# Finding the biaxial strain in the (0001) plane that gives GaAlP2 (P3m1) a chosen minimum direct gap

This part searches for a value of the biaxial strain in the (0001) plane that brings the minimum direct gap of GaAlP2 (P3m1) to 1.48 eV. Results within 0.03 eV count as a match. The method is LDA, and the program is GPAW 26.7.0. Results can be computed for -2, -1, 0, +1 and +2 %, but not for any other setting.

At 0 %, the first run gives 1.57 eV. This is too high. One result is not enough to tell which way to change the setting. I therefore tried −2 %, which gives 1.83 eV. A linear estimate from the last two runs puts the target near +0.7 %. The closest setting I can use is +1 %. The result there is 1.42 eV. No setting meets the target of 1.48 eV. It falls between the results for 0 % and +1 %, which are neighbours. Both results miss the tolerance. The best choice is +1 %, which gives 1.42 eV. Linear interpolation puts the target at about +0.6 %.